TiCr2WC2 (P4mm): adjusting strain along [110] under uniaxial stress to reach a wanted density

The question is at which strain along [110] under uniaxial stress the density of TiCr2WC2 (P4mm) reaches 9.29 g/cm³, to within 0.01 g/cm³. We answer it by calculation with PET-MAD-S 1.6 in UPET 0.3.1. The calculations are limited to a fixed set of settings, namely -1.5, -0.75, 0, +0.75 and +1.5 %, and no values in between are available.

We begin at 0 % and obtain 9.19 g/cm³. The value so far is too low. Since stretching a crystal usually lowers its density, the next setting should lie on the side this indicates, and so we take -0.75 %, which gives 9.24 g/cm³. If we draw a straight line through the last two points, it meets the target near -1.50 %. We take -1.5 %, the closest setting we have, and obtain 9.29 g/cm³. That lies within the tolerance of the target, so the search ends here.